Using PBEsol in VASP 6.6.1, we searched for the strain along [001] under uniaxial stress at which LuScTa2O8 (P2) has a volume per atom of 11.80 Å³, within 0.01 Å³. Only -3, -2, -1 and 0 % are available as settings for the runs.

The first run, at 0 %, gives 11.89 Å³. It is known that stretching a crystal usually gives it more volume. The result so far was too high, so the next setting was −2 %. This gave 11.80 Å³. The result is close enough to 11.80 Å³, so no further runs were needed.